Question: at which pressure does the lattice parameter b of Ba3ZrTi2O9 (Pmm2) reach 12.07 Å, within 0.01 Å? Calculations with r2SCAN in VASP are used to answer it. The available settings are restricted to 0, 1.5, 3 and 6 GPa.

A first calculation at 0 GPa gives 12.10 Å. The current value is too high. Since pressure usually shortens the lattice parameters, the next run moves to 1.5 GPa, which gives 12.07 Å. With this result inside the tolerance of the target, the search is complete.